For N (Pa-3), the pressure is sought at which its lattice parameter a comes to 5.537 Å, within 0.030 Å, by means of HSE06+D3 calculations performed with VASP. Calculations are available only at 0, 1.5, 3 and 4.5 GPa, so the answer can be given only in terms of these settings.

Starting at 4.5 GPa, the first run returns 4.916 Å. It is established that pressure usually shortens the lattice parameters. As the value found up to this point is too low, the search continued at 1.5 GPa, where the calculation gave 5.200 Å.

Continuing in the same direction, since the last step did not go far enough, the next run at 0 GPa gives 5.545 Å. This lies within the tolerance of the target, and the search therefore ends here. Interpolation between the calculated points places the setting for exactly 5.537 Å at about 0.03 GPa.